This experiment searches 10 crystals that contain oxygen for a longitudinal speed of sound of 3.82 km/s, allowing 0.20 km/s either way. Each candidate is calculated separately with PBEsol, using the unnamed code.

Earlier calculations give the volume per atom for every candidate, as the following table shows.

| candidate | structure | volume per atom (Å³) |
|---|---|---|
| Zr3NbO8 | Pmmm | 10.643 |
| W2S3O3 | C2/m | 20.543 |
| LiAlO2 | P4_12_12 | 10.457 |
| ZrTiZn2O6 | R3 | 10.851 |
| NiCuO2 | Pmmm | 10.157 |
| KTaO3 | cubic perovskite | 12.660 |
| LaBiTeO2 | I4mm | 20.639 |
| HfGeO4 | Pmn2_1 | 10.944 |
| Y2Ge2O7 | C2/m | 14.006 |
| Sr2LiReO6 | Fm-3m | 11.901 |

A guide for the search comes from earlier results for crystals that contain oxygen. Within this group, a larger volume per atom mostly goes with a lower longitudinal speed of sound.

We start with W2S3O3. Its longitudinal speed of sound comes out as 4.10 km/s.

The result lies above the target, which points to a larger volume per atom. The next candidate is LaBiTeO2, with 20.639 Å³, and it gives 3.81 km/s.

The search stops at LaBiTeO2, whose value of 3.81 km/s is close enough to 3.82 km/s. It took two runs.